**Setting the band gap of K2PtC2 (P-3m1) by biaxial strain in the (0001) plane**

The goal is the biaxial strain in the (0001) plane at which K2PtC2 (P-3m1) has a band gap of 0.94 eV, to within 0.01 eV. Each run uses PBE in GPAW. The choice of setting is limited to -2, -1, 0, +1 and +2 %.

At 0 %, the result is 0.97 eV.

This is too high. With a single run the direction is unknown, so we test +1 % and get 0.94 eV.

That is within the tolerance, so no further run is needed. Total: two runs.